Adjusting pressure to reach a chosen density in HfC (rock salt)

This search looks for the pressure at which HfC (rock salt) reaches a density of 13.22 g/cm³, within 0.05 g/cm³. I ran the calculations with PBEsol in VASP 6.6.1. The available settings are limited to 0, 5, 10, 15 and 20 GPa, and I have no runs at any other value.

At 0 GPa, the first result was 12.96 g/cm³. The value so far is too low. Since pressure raises the density, I moved to 5 GPa, which gave 13.20 g/cm³. The result lies within the tolerance of the target, so no further runs are needed.